## Which of the crystals that contain oxygen has the desired mean nearest-neighbour distance?

The aim was to find, among 15 crystals that contain oxygen, a crystal whose mean nearest-neighbour distance is 2.11 Å to within 0.02 Å. Each candidate was calculated separately using PBEsol in VASP.

The mean atomic mass is already known for all candidates:

| candidate | mean atomic mass (u) |
|---|---|
| SrPbO2 (Pma2) | 82 |
| Li2ZrSiO5 (P4/nmm) | 24 |
| ZrHf2GeO8 (P2) | 54 |
| Sr2ZrVO6 (P4/mmm) | 41 |
| Cs2BaV4O12 (P4/mmm) | 42 |
| SrTi2PbO6 (Amm2) | 49 |
| BeAg2SiO4 (Pc) | 40 |
| CaTeO4 (P6_222) | 39 |
| MgSn4O5 (P6_3mc) | 58 |
| BaCuO3 (P6_3/mmc) | 50 |
| Ba2TaBiO6 (P4/mmm) | 76 |
| TaAsO5 (C2/c) | 48 |
| KNaNb2O6 (R3m) | 34 |
| LaIn2SbO6 (R32) | 59 |
| ZrPbBi2O6 (R32) | 81 |

Among crystals that contain oxygen, a higher mean atomic mass has generally gone together with a larger mean nearest-neighbour distance in earlier results. The selection here is guided accordingly.

The first candidate is SrPbO2, with a calculated mean nearest-neighbour distance of 2.34 Å. That is too high, so the next candidate should have a lower mean atomic mass: LaIn2SbO6, at 59 u. It gave 2.17 Å. Draw a straight line through the last two points. It reaches the target at a mean atomic mass of roughly 51 u. BaCuO3, at 50 u, is the closest match left. It gives 2.11 Å. That matches the target of 2.11 Å, so this crystal is the one looked for.